Here, 8 crystals of the WC type are candidates. One of them should have a transverse speed of sound of 3.742 km/s, within 0.100 km/s. The candidates are calculated one by one with r2SCAN, using VASP 6.6.1.

For each candidate, volume per atom has already been calculated. The results are given in the table.

```
candidate  volume per atom (Å³)
CdPd                     17.373
TiSe                     17.150
MoC                      10.377
NbC                      11.592
TaP                      15.805
HfSe                     19.232
VSe                      15.450
TiN                       9.823
```

Earlier results are available for crystals of the WC type. They show that those with a larger volume per atom mostly have a lower transverse speed of sound, and the candidates are chosen accordingly.

The first choice is MoC, with a result of 5.407 km/s. The result is too high. A larger volume per atom is therefore sought. VSe is chosen (15.450 Å³), and it gives 3.760 km/s. The crystal sought has therefore been found.